The question is which biaxial strain in the (110) plane brings the density of Ca2OsH6 (Fm-3m) to 4.656 g/cm³, within 0.010 g/cm³. Each run uses MACE-MPA-0 in MACE. The search is limited to runs at -1, 0, +1 and +2 %.

At 0 %, the result is 4.792 g/cm³. Because stretching a crystal usually lowers its density, a value that is too high points to +1 %. That setting gives 4.725 g/cm³. A straight line through the last two runs reaches the target at about +2.0 %. The nearest available setting, +2 %, gives 4.658 g/cm³. This is within tolerance of the target, 4.656 g/cm³, and the search ends after three runs.